Which of 13 crystals that contain germanium has a volume per atom of 22.1 Å³, to within 0.7 Å³? I answer it with PBE+D3(BJ) in VASP, one candidate after another.

Each candidate's mean atomic mass, already known beforehand, is in the table below.

\begin{tabular}{lr}
\hline
candidate & mean atomic mass (u) \\
\hline
GeSn3Se6S2 (P-3m1) & 80.56 \\
GeSe2 (CdI2 type) & 76.86 \\
HgGeN2 (P-6m2) & 75.31 \\
SiGeN2 (P3m1) & 32.18 \\
Ge2SeS3 (P3m1) & 53.40 \\
K2GeBr6 (P2\_1/c) & 70.03 \\
BeGeN2 (P-6m2) & 27.41 \\
GeS2 (P4\_2/nmc) & 45.58 \\
Si4GeC7 (P-6) & 22.42 \\
GeSn3Se7S (Pm) & 84.47 \\
GePbCl6 (P312) & 61.57 \\
SrGe2 (CdI2 type) & 77.63 \\
Ge3N4 (I-43d) & 39.13 \\
\hline
\end{tabular}

For crystals that contain germanium, earlier results show the mean atomic mass and the volume per atom mostly rising together. I use this to pick the next candidate. My first calculation is for HgGeN2 and gives 16.2 Å³. Since the result lies below the target, I pick GeSn3Se7S, whose mean atomic mass is higher at 84.47 u. It gives 24.4 Å³. A linear estimate places the target at a mean atomic mass near 81.90 u. Among the remaining crystals, GeSn3Se6S2 with 80.56 u is closest. It gives 23.9 Å³. That is too high, so I take a crystal with a lower mean atomic mass next: GeSe2, whose mean atomic mass is 76.86 u. It gives 22.2 Å³. It falls within the tolerance, so this crystal is the one, found after four runs.